This section describes how I searched for the biaxial strain in the (0001) plane at which the maximum zone-centre phonon frequency without LO shift of Sb2TeSe2 (R-3m) equals 182 cm⁻¹ within 1 cm⁻¹, with calculations at the PBE+D3 level in SIESTA. Only 0, +1, +2 and +3 % can be used as settings.

At 0 %, the first calculation yields 191 cm⁻¹. First run: an extreme setting, and the value is too high. There is nothing further out in that direction, so the search moves the other way. +1 % gives 186 cm⁻¹. A linear estimate from the last two points gives about +1.8 %, so I chose the nearest available setting, +2 %. This yields 182 cm⁻¹. This is within the tolerance of the target, so I stopped the search here.